# Searching crystals of space group P4/mmm for a target elastic constant C11

Using PET-OMAD-S in UPET 0.3.1, we calculate the elastic constant C11 of 12 crystals of space group P4/mmm one by one until we find a value within 10.00 GPa of 48.09 GPa.

Earlier calculations give the following values of volume per atom for the candidates:

| candidate | volume per atom (Å³) |
|---|---|
| LaY4Mg5 | 27.21 |
| Ca6SbPCl6 | 27.21 |
| Al4CuAg | 17.31 |
| Ti2CuRu | 14.08 |
| Y2InPdPb4 | 24.70 |
| Ga2CoRu | 12.46 |
| Ti2Ru3Mo | 14.17 |
| ZnAgPt6 | 14.89 |
| ZrHfN2 | 11.57 |
| BaHf2W2S6 | 19.64 |
| Ta3Al5 | 16.02 |
| ZnPd | 13.70 |

We rely on a trend seen earlier for crystals of space group P4/mmm: where the volume per atom is larger, the elastic constant C11 is mostly lower. This helps decide which candidate comes next.

1. We start with ZrHfN2. It gives 437.15 GPa.
2. That is above the target, so the next candidate should have a larger volume per atom: LaY4Mg5, whose volume per atom is 27.21 Å³. It gives 46.99 GPa.

This is close enough to the target, and the search among the candidates ends here after two runs.